Picking a crystal from the crystals that contain magnesium by its band gap

I am searching 10 crystals that contain magnesium for a band gap of 3.603 eV, within 0.090 eV, calculating one candidate at a time with WC in Quantum ESPRESSO. The crystal structures had been relaxed with LDA before these calculations.

For each candidate I already have the mean atomic mass:

```
candidate    structure  mean atomic mass (u)
MgZnO2            R-3m                  30.4
Mg3Cd5O8            Pm                  47.7
MgZnO2            P3m1                  30.4
MgHgS2             R3m                  72.3
MgH2            rutile                   8.8
Mg3Cd4HgSe8         Pm                  84.7
MgZn4S5            R3m                  44.6
MgZnO2              Cm                  30.4
Mg4Te3Se          P3m1                  69.9
Mg3Zn5O8            Pm                  33.0
```

I go by a trend among crystals that contain magnesium: a higher mean atomic mass usually comes with a smaller band gap. For MgZnO2 (Cm), the first candidate, the result is 1.960 eV. The result is below the target, so I picked MgH2, with a lower mean atomic mass of 8.8 u. Result: 3.579 eV. Good enough: this crystal meets the target, and it took two runs.